Screening crystals of space group C2/m that contain nitrogen for a target mean nearest-neighbour distance

For 12 crystals of space group C2/m that contain nitrogen, the mean nearest-neighbour distance is computed candidate by candidate with PBEsol in the unnamed code until one reaches 2.19 Å within 0.01 Å. The following table lists the known mean atomic mass of each candidate.

| candidate | mean atomic mass (u) |
|---|---|
| Ti4Mo3N7 | 41 |
| Sc2AlIn2N5 | 42 |
| Ti2CN | 30 |
| Ti2CrN3 | 32 |
| Ta5Cr2WN8 | 82 |
| LaYSc8Ga2N12 | 37 |
| ZrSi4GeN8 | 28 |
| Sc3Al2N5 | 26 |
| Y3InN4 | 55 |
| ZrHf2TiN4 | 69 |
| Zr3Ti2NbN6 | 46 |
| Y6ScAlN8 | 45 |

Among crystals of space group C2/m that contain nitrogen, previous calculations indicate that those with a higher mean atomic mass mostly have a larger mean nearest-neighbour distance, which is used to select the next candidate.

The search starts with Ti4Mo3N7: 2.08 Å.

The result is too low. Next is a crystal with a higher mean atomic mass: Y3InN4, with 55 u. It gives 2.39 Å.

From a linear fit to the last two results, the target corresponds to a mean atomic mass near 46 u. Zr3Ti2NbN6, at 46 u, is calculated next: 2.18 Å.

This is the crystal that was sought, and the search ends.